For WMo3O12 (Pm), the minimum direct gap is to be brought to 2.41 eV, within 0.02 eV, by varying the biaxial strain in the (001) plane. Calculations with rev-vdW-DF2 in Quantum ESPRESSO supply the values. Only the settings -1, 0, +1 and +2 % can be computed.

The search begins at 0 %, which gives 2.26 eV.

The result lies below the target. To learn which way to move, a second run is made at +1 %. It gives 2.40 eV. The search ends here, after two runs. The result is within the tolerance.